**Tuning the strain normal to the plane of Sr4V3O10 (I4/mmm) through the biaxial strain in the (001) plane**

The strain normal to the plane of Sr4V3O10 (I4/mmm) should come to -0.4 %, within 0.1 %. I searched for the biaxial strain in the (001) plane that does this, using SevenNet-l3i5 in SevenNet. We can only run it at -1, -0.5, +0.5 and +1 %.

The first run, at +1 %, gave -0.7 %. We are too low at this point. It is known that a crystal that is stretched in a plane usually gets thinner across it. That points to -0.5 %, which gives 0.4 %. A linear estimate from the last two runs puts the target near +0.59 %. I used +0.5 %, the closest setting available. The result was -0.4 %. This lies within the tolerance of the target. The search took three runs.